Here we look for a crystal with a mean nearest-neighbour distance of 2.9129 Å, within 0.0300 Å, among 15 crystals that contain niobium. One candidate at a time is calculated with LAK using VASP. The mean atomic mass of each candidate is already known, as listed in the table below.

| candidate | structure | mean atomic mass (u) |
|---|---|---|
| Nb2InC | P6_3/mmc | 78 |
| LiNbO3 | R3c | 30 |
| Nb2PC | P6_3/mmc | 57 |
| NbV2N3 | P-6 | 39 |
| TaNb2VO8 | Cmmm | 45 |
| LiNbO3 | R-3 | 30 |
| NbVBi2O8 | I-4m2 | 57 |
| TaNbO4 | P2_1/c | 56 |
| K2TaNbO6 | Fm-3m | 45 |
| TaNb | Cmmm | 137 |
| Sr2NbAlO6 | P4/mmm | 39 |
| TaNbCN | R3m | 75 |
| TaNbAs2 | Imm2 | 106 |
| Lu2NbAlO7 | Cm | 53 |
| AgNbO3 | cubic perovskite | 50 |

Among crystals that contain niobium, those with a higher mean atomic mass have mostly shown a larger mean nearest-neighbour distance in earlier results. That rule guides the choice here.

To start, we calculate TaNbCN and obtain 2.2041 Å.

This is too low, so a crystal with a higher mean atomic mass is taken next: TaNb, with 137 u. It gives 2.9163 Å.

This is the crystal we were looking for, so the search is finished.